Identifying a crystal with a given mean nearest-neighbour distance among crystals of space group P6/mmm

The aim was to find, among 11 crystals of space group P6/mmm, a crystal whose mean nearest-neighbour distance equals 2.550 Å to within 0.020 Å. Each candidate was calculated in turn using PBE+D3(BJ) in CP2K.

The mean atomic mass, which is already known for every candidate, is listed below.

| candidate | mean atomic mass (u) |
|---|---|
| LiCd2 | 77.3 |
| BaSi2 | 64.5 |
| CaSi2 | 32.1 |
| LiZn2 | 45.9 |
| LiAg2 | 74.2 |
| LiCu2 | 44.7 |
| SrSi2 | 47.9 |
| LiAu2 | 133.6 |
| Ag2Pb | 141.0 |
| SrAu2 | 160.5 |
| Ag2Hg | 138.8 |

The selection relied on a trend seen in earlier results for crystals of space group P6/mmm, in which a higher mean atomic mass usually accompanies a larger mean nearest-neighbour distance. The first candidate, LiCd2, gave a mean nearest-neighbour distance of 2.851 Å. To lower the value, a candidate with a lower mean atomic mass was selected. LiCu2, with 44.7 u, gave 2.409 Å. Fitting a straight line to the last two results suggests a mean atomic mass of roughly 55.1 u. SrSi2, at 47.9 u, is the closest of the candidates left and gave 2.656 Å. The result lies above the target. The next candidate, LiZn2, has a lower mean atomic mass (45.9 u) and gave 2.545 Å. As the value lies within the tolerance, this is the crystal sought, found after four runs.